### Workflow record: volume per atom of ScAl3B2N6 (P3m1) controlled by pressure

The aim was to find the pressure at which the volume per atom of ScAl3B2N6 (P3m1) reached 9.55 Å³, within 0.03 Å³. Calculations with SevenNet-l3i5 in SevenNet were used to answer this. The workflow allowed runs at 0, 4, 8 and 16 GPa and at no other settings.

The search began at 16 GPa, which gave 9.05 Å³. At this point the result was too low. It is known that pressure lowers the volume per atom. The search therefore moved to 8 GPa, which gave 9.36 Å³. A straight line through the last two runs reached the target at about 3.1 GPa. The nearest setting available was 4 GPa, which gave 9.54 Å³. This value was accepted as within the tolerance, which ended the search.